Search over biaxial strain in the (100) plane for a chosen volume per atom of HfPtS4 (P2/m)

At which biaxial strain in the (100) plane does the volume per atom of HfPtS4 (P2/m) come to 20.20 Å³, within 0.03 Å³? This was answered with PBE+D3(BJ) calculations in VASP 6.6.1. Runs were possible only at 0, +0.8, +1.6 and +2.4 %.

The search started at +0.8 %, which gave 19.92 Å³. The last value came out too low. As stretching a crystal usually gives it more volume, the appropriate side was clear, and +1.6 % produced 20.09 Å³. A straight line through the last two runs reached the target at about +2.12 %. The nearest available setting, +2.4 %, gave 20.26 Å³. The target, 20.20 Å³, was bracketed by +1.6 % and +2.4 % but not reached within the tolerance by either. Of the two, +2.4 % was closer and gave 20.26 Å³. On a straight line between the results, the target fell at about +2.12 %.